Objective: a maximum zone-centre phonon frequency without LO shift of 639.7 cm⁻¹ ± 20.0 cm⁻¹ among 10 crystals of four elements. Method: SevenNet-l3i5 in SevenNet, one candidate per run. Values of mean atomic mass, available for all candidates, are given in the following table.

| candidate | mean atomic mass (u) |
|---|---|
| Li4TiS3O (Cmc2_1) | 21 |
| GaHgSbS (R3m) | 106 |
| TaPb2BiS6 (C2/m) | 100 |
| RbNb4O5F (P4/mmm) | 51 |
| NaLaZr2O6 (P4/mmm) | 44 |
| LuFe6Si3Ge3 (P-6m2) | 62 |
| Ca6SiSnO2 (P4/mmm) | 42 |
| NaNbSb2O6 (P4mm) | 46 |
| MnFe2NiB2 (Cmm2) | 41 |
| ScGa2InO6 (P-3m1) | 40 |

Guiding rule, from earlier results for crystals of four elements: the mean atomic mass and the maximum zone-centre phonon frequency without LO shift mostly move in opposite directions, so a higher mean atomic mass points to a lower maximum zone-centre phonon frequency without LO shift. First candidate: GaHgSbS. Calculated maximum zone-centre phonon frequency without LO shift: 274.3 cm⁻¹. This is too low, so a crystal with a lower mean atomic mass is next: RbNb4O5F, with 51 u. It gives 560.0 cm⁻¹. By a linear estimate the target corresponds to a mean atomic mass of about 36 u. The nearest remaining candidate, ScGa2InO6 (40 u), gives 629.7 cm⁻¹. This is the crystal that was looked for, and the search ends.